We look for a minimum direct gap of 0.94 eV, within 0.05 eV, among 10 films that contain gallium. Each candidate is calculated separately. The method is PBE, the unnamed program.

Earlier calculations give the mean nearest-neighbour distance of each candidate. The table below lists them.

| candidate | crystal structure | film | mean nearest-neighbour distance (Å) |
|---|---|---|---|
| YGaIn2N4(010) | Cm | 5.4 Å | 2.0300 |
| Ga2SbAs(11-20) | R3m | 6.4 Å | 2.5322 |
| Al5GaAs6(10-10) | P31m | 12.1 Å | 2.4545 |
| GaInO3(0001) | R-3 | 19.1 Å | 2.0089 |
| GaIn4Sb5(100) | I-4m2 | 4.6 Å | 2.7826 |
| AlGa4InN6(010) | Cm | 14.7 Å | 1.9318 |
| LiGaTe2(11-20) | R3m | 19.8 Å | 2.6074 |
| Ga3InSb2As2(11-20) | P3m1 | 8.6 Å | 2.5533 |
| GaIn2As2N(100) | Imm2 | 3.9 Å | 2.1541 |
| GaInSe3(11-20) | R3c | 6.8 Å | 2.4771 |

The mean nearest-neighbour distance helps us here. In earlier results for films that contain gallium, crystals with a larger mean nearest-neighbour distance mostly had a smaller minimum direct gap.

Our first choice is Al5GaAs6(10-10). The calculated minimum direct gap is 1.69 eV.

The result is too high. A crystal with a larger mean nearest-neighbour distance should help. We choose GaIn4Sb5(100), at 2.7826 Å, and get 0.75 eV.

The result is too low. A crystal with a smaller mean nearest-neighbour distance should help. We choose Ga3InSb2As2(11-20), at 2.5533 Å, and get 0.96 eV.

This is the crystal we want. It took three runs to find it.